### Finding a given longitudinal speed of sound among crystals that contain vanadium

We look for a longitudinal speed of sound of 5.87 km/s, within 0.20 km/s, among 10 crystals that contain vanadium. Each candidate gets its own SevenNet-0 calculation in SevenNet 0.13.0.

Below are the candidates with their volume per atom, taken from earlier calculations.

```
candidate	volume per atom (Å³)
VMnBi2 (P-3m1)	23.02
VAg3 (Cu3Au type)	17.24
ZrTiVN3 (P-3m1)	10.25
TaNbV2O8 (C222)	12.90
ZrHfVO6 (P3m1)	10.49
HfVMnOs (F-43m)	14.93
Nb2VCN2 (P-3m1)	10.51
HfVB2 (P4/mmm)	12.30
Hf2V (P-6m2)	19.54
VGeO4 (P-42_1m)	10.05
```

We rely on a trend seen in crystals that contain vanadium. There, the longitudinal speed of sound is mostly lower when the volume per atom is larger. The trend applies only to crystals that contain vanadium.

For the first candidate, ZrTiVN3, the longitudinal speed of sound is 7.41 km/s. The result is above the target, so we pick a crystal with a larger volume per atom. This is HfVMnOs, with 14.93 Å³. It yields 3.89 km/s. A straight line through the last two results puts the target at a volume per atom of about 12.30 Å³. Of the remaining candidates, HfVB2 comes nearest, at 12.30 Å³. It gives 6.29 km/s. The last two results, joined by a straight line, suggest a volume per atom of about 12.76 Å³. Next is TaNbV2O8, whose volume per atom of 12.90 Å³ comes nearest. It gives 6.17 km/s. The range from 12.90 Å³ to 14.93 Å³ is where the wanted volume per atom should lie. That range follows from the results so far and the rule that guided the search. It contains no untried candidate. The closest result was 6.17 km/s, for TaNbV2O8. The search ends here without a match.